Here's a search for the pressure at which SnPbPF (Amm2) has a Fermi velocity of 5.583 ×10⁵ m/s (tolerance 0.030 ×10⁵ m/s). All runs are PBEsol, done in GPAW. Runs are limited to 0, 1, 2 and 4 GPa, and no other settings are available.

The first run, at 2 GPa, gives 5.744 ×10⁵ m/s. The value is above the target, but a single run doesn't show the direction. A second run at 1 GPa gives 5.603 ×10⁵ m/s. That sits within the tolerance of the target, so no further runs are needed. Total: two runs.